Search of crystals that contain aluminium for a set value of formation energy

Calculations with PBE in VASP are used to find, among 13 crystals that contain aluminium, one whose formation energy is -3.13 eV/atom within 0.02 eV/atom. Candidates are taken one at a time. Values of the mean nearest-neighbour distance for all candidates, obtained in earlier calculations, are collected in the table below.

| candidate | mean nearest-neighbour distance (Å) |
|---|---|
| Al2Ga2P3N (Cm) | 2.128 |
| Y2VAlO7 (Cm) | 1.839 |
| AlCoAg (I4mm) | 2.518 |
| TaAlCoRh (P4mm) | 2.562 |
| Al2Ga2Sb3As (Pm) | 2.579 |
| CsLaAl2Ge2 (Pmm2) | 2.817 |
| Al7Ni2Cu3Ru2 (P4mm) | 2.553 |
| Al5GaIn2As6N2 (Cm) | 2.225 |
| Al2Ga2InSb2As3 (Cm) | 2.543 |
| AlGaSbP (I2_12_12_1) | 2.491 |
| AlGa2InP4 (R3m) | 2.402 |
| Al5Sb4P (R3m) | 2.598 |
| TiAlN (P31m) | 2.042 |

Among crystals that contain aluminium, a larger mean nearest-neighbour distance has mostly gone with a higher formation energy in earlier results, and the choice of candidates is guided by this.

For Al2Ga2Sb3As, the first candidate, the formation energy comes out at -0.21 eV/atom.

Since the result exceeds the target, Y2VAlO7 is chosen next for its smaller mean nearest-neighbour distance of 1.839 Å. Its value is -3.13 eV/atom.

Being within the tolerance, this crystal satisfies the search, and no further candidates are examined.